Tuning the density of Ge2PbSe3 (P-3m1) through the biaxial strain in the (0001) plane

This search looks for the biaxial strain in the (0001) plane at which the density of Ge2PbSe3 (P-3m1) equals 6.477 g/cm³, with a tolerance of 0.006 g/cm³. The calculations are done with MACE-MPA-0 in MACE. Runs can be performed at -0.8, 0, +0.8 and +1.6 % and at no other settings.

The first run, at -0.8 %, gives 6.568 g/cm³. The current result is too high, and stretching a crystal usually lowers its density. This points to 0 % as the next setting. The run there gives 6.523 g/cm³. A linear estimate from the last two results puts the target near +0.82 %. The closest setting available, +0.8 %, gives 6.481 g/cm³. The search ends here, after three runs. The result is within the tolerance.